Finding the pressure that sets the density of HfGeO3 (Amm2)

For HfGeO3 (Amm2) we seek the pressure that brings its density to 7.35 g/cm³, allowing a tolerance of 0.02 g/cm³. The calculations are run with PBE in VASP 6.6.1. We are restricted to the settings 0, 3, 6 and 9 GPa, since runs are possible at these and at no others.

The opening run is made at 0 GPa, and it returns 7.03 g/cm³. Our value is too low at this stage. Since pressure raises the density, the next setting to try is 6 GPa, and it gives 7.35 g/cm³. This meets the target of 7.35 g/cm³ within the tolerance, and the search ends after two runs.